Finding the share of N replaced by P that gives BN (wurtzite) the wanted mean nearest-neighbour distance

For BN (wurtzite), I'm looking for the share of N replaced by P that gives a mean nearest-neighbour distance of 1.976 Å ± 0.020 Å, using GFN1-xTB in tblite. The runs are limited to the following settings: 0, 16.7, 66.7, 83.3 and 100 %.

Starting at 16.7 % gives 1.616 Å. That's too low, and one run doesn't show which way to go, so the next is at 83.3 %. It gives 1.819 Å. The last step went the right way but not far enough, so next is 100 %, further on. It gives 1.979 Å. This one is inside the tolerance, and the search ends with three runs.

Below is the full list of runs, in the order I made them.

```
share replaced (%)  mean nearest-neighbour distance (Å)
16.7                                              1.616
83.3                                              1.819
100                                               1.979
```